### Biaxial strain in the (001) plane needed for a target band gap of SnO2 (rutile)

Which biaxial strain in the (001) plane brings the band gap of SnO2 (rutile) to 0.94 eV, within 0.01 eV? Calculations with PBEsol, done in VASP 6.6.1, settle this. Calculations can be done at -2.4, -1.6, -0.8 and 0 % and at no other setting.

Start at −2.4 %. The run gives 1.10 eV. The first run used a setting at one end of the range. Its value was too high. Only settings on one side remain. The next run uses −0.8 %. It gives 0.95 eV. The result is close enough to the target. No further run is needed.